# Selection of a crystal with a given band gap from crystals that contain indium

Objective: identify which of 11 crystals that contain indium has a band gap of 1.879 eV, within 0.050 eV. The band gap is calculated for one candidate at a time with WC in FLEUR. Structural relaxation was performed separately, with PBEsol.

The mean atomic mass of each candidate is already known and is listed below.

| candidate | structure | mean atomic mass (u) |
|---|---|---|
| YSc3InN5 | R3m | 40.9 |
| Ga2InP3 | I-4m2 | 57.9 |
| Al2GaInN4 | P-42m | 36.8 |
| ScInN2 | P-4m2 | 46.9 |
| GaInN2 | Pmc2_1 | 53.1 |
| InAu2Sn | P3m1 | 156.9 |
| In3AsP2 | Cc | 80.2 |
| Sc3InN4 | R-3m | 38.2 |
| ScIn3 | Cu3Au type | 97.4 |
| YZr2InN4 | Cmmm | 55.3 |
| GaIn2As3 | P3m1 | 87.4 |

In earlier results for crystals that contain indium, crystals with a higher mean atomic mass mostly had a smaller band gap, and this is used to direct the search.

Candidate 1: Ga2InP3. Calculated band gap: 1.111 eV.

Below target. Selecting a lower mean atomic mass: Sc3InN4, mean atomic mass 38.2 u, result 0.609 eV.

For Sc3InN4, the deviation from the target increased, against the expected tendency. This shows that mean atomic mass is not the only factor. The search proceeds. To raise the result, Al2GaInN4 is chosen, whose mean atomic mass is lower (36.8 u). Its value is 1.881 eV.

This crystal is the one sought, and the search ends.